One at a time, candidates from 9 films with (100) faces are calculated with PBEsol in GPAW, until one shows an electron affinity of 3.4 eV within 0.1 eV.

For each candidate, the band gap is already known from earlier calculations:

| candidate | crystal structure | film | band gap (eV) |
|---|---|---|---|
| SnO2(100) | rutile | 7.2 Å | 1.681 |
| MgGe3SnO8(100) | – | 10 Å, Sn at the surface | 3.348 |
| ZrGeO4(100) | C2/m | 16.9 Å | 3.394 |
| ZnP2(100) | Pna2_1 | 18.4 Å | 1.330 |
| HfTiO4(100) | Pmma | 5.8 Å | 2.300 |
| SrCa2F6(100) | I4/mmm | 3.9 Å | 6.011 |
| Al5AsP4(100) | Imm2 | 3.9 Å | 2.142 |
| TeSe(100) | C2 | 22.3 Å | 0.265 |
| PbBrF(100) | P4/nmm | 6.2 Å | 2.517 |

Earlier results for films with (100) faces show that those with a larger band gap mostly have a smaller electron affinity. This guides the choice of the next candidate. The first candidate is SnO2(100), with an electron affinity of 6.3 eV. To bring the value down, a crystal with a larger band gap is chosen: SrCa2F6(100), at 6.011 eV. It gives 1.2 eV. The value falls short of the target. Next is ZrGeO4(100), which has a smaller band gap (3.394 eV), and it gives 3.4 eV. That matches the target of 3.4 eV, and the search stops with this crystal.